The target is a band gap of 3.913 eV for SiC (wurtzite), within 0.006 eV, and the variable to adjust is the pressure. Each run was a calculation with PBE0 in PySCF. All structures had first been relaxed with PBEsol, and these relaxed structures were then used for the calculations. In practice, runs were possible at the following settings and no others: 0, 5, 10 and 20 GPa.

Starting at 0 GPa gives a value of 3.977 eV. The first run used the setting at one end of the available range, and the value it gave was too high. This meant that only the settings on one side of it were left to try, so the next run used 5 GPa, which gave 3.946 eV. A linear estimate from the last two runs puts the target at roughly 10.3 GPa, so the next run was at 10 GPa, the closest setting available. It gives 3.916 eV. This is close enough to 3.913 eV to meet the tolerance, and so the search ended.

For reference, every run is summarised in the following table in the order it was performed.

| pressure (GPa) | band gap (eV) |
|---|---|
| 0 | 3.977 |
| 5 | 3.946 |
| 10 | 3.916 |